# Search over strain along [010] under uniaxial stress for a target band gap in Al2O3 (C2/m)

Search log for Al2O3 (C2/m): which strain along [010] under uniaxial stress gives a band gap of 4.390 eV, with a tolerance of 0.004 eV? Each point is a PBEsol calculation in SIESTA. We can run at -0.5, 0, +0.5 and +1 %, with nothing in between.

A first run is made at 0 % and gives 4.419 eV. That is too high, and one run does not show which way to move, so a second run goes at +0.5 %. It gives 4.392 eV. Close enough to 4.390 eV. Done after two runs.